Among 12 crystals with the zinc-blende structure, we look for one with a Fermi velocity of 9.877 ×10⁵ m/s ± 0.200 ×10⁵ m/s. Candidates are calculated one by one with r2SCAN in the unnamed code.

For all candidates, the mean atomic mass is already available:

| candidate | mean atomic mass (u) |
|---|---|
| PtSi | 112 |
| NbC | 52 |
| FeN | 35 |
| CuSe | 71 |
| CuO | 40 |
| CuTe | 96 |
| FeAs | 65 |
| PdGe | 90 |
| ZnN | 40 |
| GaSe | 74 |
| CuS | 48 |
| InGe | 94 |

The choice uses a trend from earlier results for crystals with the zinc-blende structure: where the mean atomic mass is higher, the Fermi velocity is mostly higher.

InGe is calculated first and gives 7.096 ×10⁵ m/s. The result is below the target. A higher mean atomic mass is needed, so PtSi (112 u) comes next and gives 9.994 ×10⁵ m/s. This is the crystal sought, and the search stops here after two runs.